### The biaxial strain in the (0001) plane at which Ta3AlC2 (P6_3/mmc) reaches a chosen density

Using PET-OMAD-S in UPET, I searched for the biaxial strain in the (0001) plane at which the density of Ta3AlC2 (P6_3/mmc) equals 12.313 g/cm³, within a tolerance of 0.020 g/cm³. Please keep in mind that the runs are restricted to -1, 0, +1 and +2 %.

The starting point was 0 %, where the result was 12.570 g/cm³. It is known that stretching a crystal usually lowers its density. As the value was too high, the next run used +1 %, and the result was 12.433 g/cm³. The last two runs, joined by a straight line, suggest about +1.9 %. At +2 %, the nearest setting available, the result was 12.308 g/cm³. With this result the target is met within the tolerance, after three runs.